We searched for the thickness of a film with (001) faces at which Al2O3 (C2/m) had a surface energy of 1.406 J/m², allowing a deviation of 0.005 J/m². All runs used PBE in Quantum ESPRESSO. We restricted ourselves to 5.5, 11, 16.5 and 22 Å, because no calculations could be carried out at any other setting.

We began with a run at 5.5 Å, which gave 0.896 J/m². We had started at one end of the range, and the result there was already too low. Because no setting lay further out on that side, the search could only continue in the other direction. The next run used 16.5 Å and returned 1.417 J/m². The runs at 5.5 Å and 16.5 Å bracketed the target. We picked 11 Å between them and got 1.404 J/m². Since this was close enough to the target of 1.406 J/m², no further runs were needed.